Goal: a Fermi velocity of 4.416 ×10⁵ m/s (within 0.030 ×10⁵ m/s) for TiSe2 (CdI2 type), to be reached by adjusting the biaxial strain in the (0001) plane. All runs used LDA in CP2K. We could run the calculations at -3.6, -2.4, -1.2 and 0 %, and at no other settings.

First run at -2.4 %: 4.826 ×10⁵ m/s. Too high. With only one point the direction was not known, so a second run followed at -3.6 %, giving 5.063 ×10⁵ m/s. The last two results, joined by a straight line, put the target near -0.3 %. The next run was at 0 %, the closest available, and gave 4.419 ×10⁵ m/s. That met the target within the tolerance. The search was closed after three runs.